This entry searches 13 crystals of space group P3m1 for a volume per atom of 26.315 Å³ within 0.700 Å³, calculating one candidate at a time by r2SCAN+D3(BJ) in VASP.

I list the candidates with their mean atomic mass, which is known in advance.

```
candidate	mean atomic mass (u)
Ga2InBi2Sb	132.33
ZrHf4Se8S2	100.07
Ga4TeSeS2	68.70
Pt4Te3Se3S2	122.01
Hf2TiTe2Se4	108.44
Zn2PI	72.16
GaB5P3N3	21.56
Ga2SeS	62.62
Ti4Se7S	64.69
In2As3P4N3	51.69
AlIn2B3N6	31.09
Na2Ga2TeSe3	68.74
Ga6In2Se5S3	71.19
```

In earlier results for crystals of space group P3m1, crystals with a higher mean atomic mass mostly had a larger volume per atom. I rely on this when picking the next candidate.

I start with Ga6In2Se5S3 and obtain 24.491 Å³.

Since the result lies below the target, I choose a candidate with a higher mean atomic mass. It is Zn2PI (72.16 u), and the result is 25.380 Å³.

The result stays under the target, so the next candidate should have a higher mean atomic mass. For ZrHf4Se8S2, with 100.07 u, I get 24.561 Å³.

The result for ZrHf4Se8S2 moved away from the target, against the rule of thumb, so mean atomic mass is not all that counts. I continue the search. To bring the value up I take Hf2TiTe2Se4, whose mean atomic mass of 108.44 u is higher. It yields 25.877 Å³.

This crystal meets the target of 26.315 Å³, so the search ends here.